Tuning the in-plane stress of Nb2AlC (P6_3/mmc) through the biaxial strain in the (0001) plane

The aim of this part of the work was to locate the biaxial strain in the (0001) plane for which the in-plane stress of Nb2AlC (P6_3/mmc) equals 3.332 GPa within a tolerance of 0.400 GPa. The calculations were carried out with PET-OMat-S in UPET. Since runs are possible only at -1.5, -0.75, +0.75 and +1.5 %, the answer is restricted to these values.

At −0.75 %, the initial run gives −1.754 GPa. It is known that more stretching needs more tensile stress. As the current result was too low, this pointed to +0.75 % as the next setting, and the run there gave 1.695 GPa.

The straight line defined by the last two results crosses the target at approximately +1.46 %, so the next run was made at +1.5 %, the nearest available setting. It yields 3.377 GPa. The result is thus within the tolerance, and the search concluded after three runs in total.

For completeness, every run discussed in this section is collected in the following table, arranged in the order in which it was carried out.

<table>
<tr><th>strain (%)</th><th>in-plane stress (GPa)</th></tr>
<tr><td>−0.75</td><td>−1.754</td></tr>
<tr><td>0.75</td><td>1.695</td></tr>
<tr><td>1.5</td><td>3.377</td></tr>
</table>